Which of the films with (10-10) faces reaches the wanted work function?

We search 11 films with (10-10) faces for one with a work function of 2.6 eV, within 0.1 eV, and calculate each candidate in turn with r2SCAN in VASP 6.6.1. We start from the mean nearest-neighbour distance of each candidate, which earlier calculations provide. These values appear in the table below.

| candidate | crystal structure | film | mean nearest-neighbour distance (Å) |
|---|---|---|---|
| Ta5NbN6(10-10) | P-62m | 4.5 Å | 1.999 |
| Hf(10-10) | hcp | 5.5 Å | 3.009 |
| Na3P(10-10) | P6_3/mmc | 17.1 Å | 2.777 |
| VMoN2(10-10) | P-3m1 | 7.2 Å | 2.024 |
| NbN(10-10) | NiAs type | 12.8 Å | 2.178 |
| YMgTl(10-10) | P-62m | 19.4 Å | 3.010 |
| SrAg4Sb2(10-10) | R-3m | 5.4 Å | 2.827 |
| Cu2Ag(10-10) | P-3m1 | 7.0 Å | 2.515 |
| ZnGeN2(10-10) | R-3m | 5.1 Å | 1.921 |
| HfTi2CN2(10-10) | P-3m1 | 5.4 Å | 1.966 |
| Sr(10-10) | hcp | 10.8 Å | 4.222 |

The choice of candidates follows earlier results for films with (10-10) faces, in which those with a larger mean nearest-neighbour distance mostly show a smaller work function.

We begin with NbN(10-10) and obtain a work function of 3.7 eV. Too high, so we pick YMgTl(10-10), with a larger mean nearest-neighbour distance of 3.010 Å, and get 3.4 eV. The result is too high. Next comes Sr(10-10), whose mean nearest-neighbour distance is larger at 4.222 Å, and it yields 2.6 eV. This is the crystal we look for, and no further candidates are needed.